### Finding the strain along [0001] under uniaxial stress that gives La2ScAlO6 (R-3) a chosen density

Target: a density of 6.113 g/cm³ for La2ScAlO6 (R-3), within 0.008 g/cm³. The setting to vary is the strain along [0001] under uniaxial stress. All runs use SevenNet-0 in SevenNet. Only -4.5, -3, -1.5 and 0 % can be used. Other settings are not available for runs.

First run: at 0 %, the value is 6.012 g/cm³. So far the result is too low. Since stretching a crystal usually lowers its density, the search moves to −1.5 %. That run gives 6.061 g/cm³.

The last two runs suggest, on a straight line, a setting of about −3.1 %. The nearest available one is −3 %. At −3 %, the value is 6.113 g/cm³. That is close enough to 6.113 g/cm³. No further runs are needed.